# Search among crystals that contain niobium for a given longitudinal speed of sound

Task: find which of 14 crystals that contain niobium has a longitudinal speed of sound of 6.38 km/s, within 0.10 km/s. The longitudinal speed of sound is calculated for one candidate at a time with PET-OMAD-S in UPET. Each candidate is listed with its known mean atomic mass:

| candidate | structure | mean atomic mass (u) |
|---|---|---|
| Nb6C5N | P-31m | 52.6 |
| Nb3Ir | Pm-3n | 117.7 |
| BaNbO3 | cubic perovskite | 55.6 |
| Nb6AsP5 | Imm2 | 65.6 |
| NbC | rock salt | 52.5 |
| Nb3CN | R3m | 60.9 |
| HfNbAlN3 | P-3m1 | 56.7 |
| TiNbCN | P3m1 | 41.7 |
| Nb3BC | Pmc2_1 | 60.3 |
| Hf3TiNb2N6 | C2/m | 71.1 |
| NbAs2 | C2/m | 80.9 |
| NbWSi2Ge2 | Cm | 79.7 |
| HfTaNb2C2 | P3m1 | 94.9 |
| TiNbC2 | I4_1/amd | 41.2 |

For crystals that contain niobium, the longitudinal speed of sound is mostly lower where the mean atomic mass is higher, according to earlier results. The next candidate is chosen on this basis. First, HfNbAlN3 is calculated. Its longitudinal speed of sound is 7.04 km/s. To lower the result, Hf3TiNb2N6 is tried, with a higher mean atomic mass of 71.1 u. It gives 6.43 km/s. The search stops here, since this crystal matches 6.38 km/s.